## A search over the biaxial strain in the (001) plane for a target minimum direct gap of Rb2PdF6 (Fm-3m)

The aim is to find the biaxial strain in the (001) plane at which the minimum direct gap of Rb2PdF6 (Fm-3m) equals 2.181 eV to within 0.004 eV. I use PBEsol calculations carried out with Quantum ESPRESSO. Calculations were feasible at -3, -2, -1 and 0 % and at no other setting.

At 0 %, the first calculation yields 2.238 eV. I began at an extreme of the setting range and obtained a value above the target. That left settings on one side only, and I continued with -1 %, which yielded 2.212 eV. A linear estimate from the last two points gives about -2.2 %. I therefore run at -2 %, the nearest available setting, and get 2.184 eV. The result agrees with 2.181 eV within the tolerance, which concluded the search. In total I made three runs.